**VSnSe2S2 (P3m1): finding the biaxial strain in the (0001) plane that gives the wanted mean nearest-neighbour distance**

At which biaxial strain in the (0001) plane does the mean nearest-neighbour distance of VSnSe2S2 (P3m1) reach 2.541 Å, within 0.001 Å? I answered this with PBE+D3(BJ) calculations in GPAW. Runs are possible at 0, +0.75, +1.5 and +2.25 % and at no other settings.

I began with 0 % and got 2.534 Å. The result so far is too low. Since stretching a crystal usually moves its atoms apart, I moved to +1.5 %, which gives 2.547 Å.

The linear estimate from the last two points is about +0.81 %. I ran the closest available setting, +0.75 %, and got 2.540 Å. This meets the target of 2.541 Å within the tolerance, and I stopped after three runs.